The biaxial strain in the (0001) plane at which ZnGeN2 (R-3m) has a minimum direct gap of 1.093 eV (tolerance 0.006 eV) is determined from a series of PBEsol calculations with Quantum ESPRESSO 7.5. Calculations are available only at -1, -0.5, 0, +0.5 and +1 %.

The search begins at 0 % with a result of 1.034 eV. Below target, direction unknown. A second run at +1 % gives 0.982 eV. By a linear estimate from the two latest runs, the target lies at about −1.13 %. The run is made at −1 %, the nearest possible setting, and gives 1.093 eV. This satisfies the tolerance for the target value 1.093 eV, and the search ends after three runs.

Runs are tabulated below in the sequence in which they were performed.

<table>
<tr><th>strain (%)</th><th>minimum direct gap (eV)</th></tr>
<tr><td>0</td><td>1.034</td></tr>
<tr><td>1</td><td>0.982</td></tr>
<tr><td>−1</td><td>1.093</td></tr>
</table>